The target is an ionisation energy of 7.54 eV ± 0.10 eV. Among 12 films that contain germanium, candidates are calculated one by one using PBE (GPAW 26.7.0).

Earlier calculations give the band gap of each candidate:

```
candidate         crystal structure              film  band gap (eV)
GeO2(001)                      C2/m             6.4 Å            1.7
Ge3Sn(11-20)                    R3m   4.2 Å, H-capped            1.6
Si2GeC(010)                      Cm             6.9 Å            0.3
GePb2C(11-20)                   R3m             4.1 Å            0.5
SiGe3(11-20)                   P3m1  10.0 Å, H-capped            1.1
CuAgGeSe3(010)                   Cm             4.1 Å            0.9
GeSn2Pb(11-20)                 P3m1             4.6 Å            0.2
Ge2Sn2Te3Se(010)                 Cm             6.5 Å            0.6
SiGe2(100)                    I-4m2   6.0 Å, H-capped            1.5
Si4GeSn(100)                   Imm2   6.0 Å, H-capped            1.1
ZnGeN2(010)                  Pna2_1             9.7 Å            1.5
TiGeO4(010)                    Cmmm            16.3 Å            1.1
```

The selection is guided by earlier results for films that contain germanium: in these, band gap and ionisation energy mostly increase together. The first candidate, Si2GeC(010), gives an ionisation energy of 4.95 eV. The value falls short of the target. SiGe2(100), whose band gap is larger at 1.5 eV, is calculated next. It gives 4.70 eV. The value for SiGe2(100) does not follow the expected dependence on band gap. The search proceeds with the remaining candidates. Since that is too low, GeO2(001), with a larger band gap of 1.7 eV, is next. Result: 7.54 eV. With this result, the crystal matching the target of 7.54 eV is found.